A crystal with a set minimum direct gap, sought among crystals of two elements

Among 10 crystals of two elements, one with a minimum direct gap of 2.99 eV, within 0.20 eV, is to be found. Candidates are calculated one at a time with LAK in VASP 6.6.1. The crystal structures had been relaxed with a different method, PBE, before these calculations. Known in advance for all candidates is the mean atomic mass, given in the following table.

```
candidate         mean atomic mass (u)
Si3N4 (I-43d)                    20.04
GeO2 (I-4m2)                     34.88
RuAs4 (P2_1/c)                   80.15
AgP2 (P2_1/c)                    56.61
SiO2 (Pna2_1)                    20.03
Al2Te3 (R3)                      87.35
AgTe (Pnma)                     117.73
TiO2 (rutile)                    26.62
MgSe (rock salt)                 51.64
HfO2 (rutile)                    70.16
```

Earlier results for crystals of two elements show that those with a higher mean atomic mass mostly have a smaller minimum direct gap. This was used to guide the choice.

A first calculation, for AgTe, gives 0.61 eV. Too low. Next comes RuAs4, whose mean atomic mass is lower (80.15 u). Result: 0.67 eV. The value lies below the target. A lower mean atomic mass is therefore sought, and MgSe, at 51.64 u, gives 3.86 eV. Linear estimate: a mean atomic mass of about 59.42 u. Nearest remaining candidate: AgP2, at 56.61 u. Result: 1.12 eV. The search is closed with no result. The results and the guiding rule place the mean atomic mass of the wanted crystal between 51.64 u and 56.61 u. None of the candidates not yet tried has a mean atomic mass in that range. The closest was MgSe, with 3.86 eV.